## Finding the share of N replaced by S that gives AlGa2N3 (Cm) the right lattice parameter a

To settle which share of N replaced by S yields a lattice parameter a of 11.742 Å for AlGa2N3 (Cm), within 0.030 Å, a series of PBE calculations was run in VASP 6.6.1. Because runs can only be performed at 0, 5.56, 8.33 and 16.67 %, the question comes down to choosing among these settings.

The search begins at 8.33 %, where the result is 12.026 Å. The result lies above the target. To find out which way to go, a second run is made at 5.56 %, and it gives 11.934 Å. That moved in the right direction without quite getting there, and a run further on at 0 % gives 11.731 Å. The result sits close enough to the target to count as a hit, and the search finishes after three runs. Between the runs, the value would hit exactly 11.742 Å at about 0.30 %.

The table below lists every run described above, in the order in which it was carried out.

| share replaced (%) | a (Å) |
|---|---|
| 8.33 | 12.026 |
| 5.56 | 11.934 |
| 0 | 11.731 |